To find which of 8 crystals that contain niobium has a density of states near the Fermi level of 1.13 states/eV per atom within 0.01 states/eV per atom, I calculated the density of states near the Fermi level for one candidate at a time with optB88-vdW in SIESTA. Before these calculations, the structures had been relaxed with a different method, r2SCAN. For each candidate the mean atomic mass is already available:

| candidate | structure | mean atomic mass (u) |
|---|---|---|
| BaSrZrNbO6 | Pmmm | 50.5 |
| NbPt2Mo5 | P-4m2 | 120.4 |
| TaNbSi | Ima2 | 100.6 |
| ZrNbC | R3m | 65.4 |
| NbW | Amm2 | 138.4 |
| TaNb4CN4 | Amm2 | 62.1 |
| Ta2Nb3N5 | C2/m | 71.1 |
| Ti2Nb3N5 | C2/m | 44.4 |

For crystals that contain niobium, previous results suggest that the mean atomic mass and the density of states near the Fermi level tend to rise together. So a candidate with a higher mean atomic mass is likely to have a higher density of states near the Fermi level as well.

For ZrNbC, the first one tried, the density of states near the Fermi level is 0.70 states/eV per atom. That is too low, so the next candidate should have a higher mean atomic mass: NbPt2Mo5, with 120.4 u. It gives 1.13 states/eV per atom. So this crystal is the one, found after two runs.